The target is a density of 12.43 g/cm³ for TaAs (I4_1md), within 0.05 g/cm³. I varied the share of As replaced by P and calculated each setting with PBEsol in VASP. At the moment the only settings I can compute are 0, 25, 50, 75 and 100 %.

I started at 50 %. That gives 11.94 g/cm³. The result falls short of the target. One run can't tell me which way to move, so I tried 25 % as well. It came out at 12.20 g/cm³. A linear estimate through the last two runs points to about 3 %. 0 % is the nearest setting available, and it gives 12.44 g/cm³. That is close enough to the target of 12.43 g/cm³, and I stopped there.